**Choosing the biaxial strain in the (110) plane for a desired minimum direct gap in SiO2 (rutile)**

The target is a minimum direct gap of 4.84 eV for SiO2 (rutile), with a tolerance of 0.07 eV, and the setting to be varied is the biaxial strain in the (110) plane. The calculations are done with PBEsol in Quantum ESPRESSO. It should be kept in mind that the runs are restricted to the settings 0, +1.5, +3 and +4.5 %.

At 0 %, the first run gives a value of 5.35 eV.
The search began at one of the two extreme settings, and the value obtained there was too high. This leaves only the settings on a single side as options, and +3 % was run next. It gave 4.40 eV.
A linear estimate from the last two points puts the target at roughly +1.6 %. The next run is therefore made at +1.5 %, the nearest available setting, and gives 4.88 eV.
The value now agrees with the target of 4.84 eV within the tolerance, and the search is complete after three runs.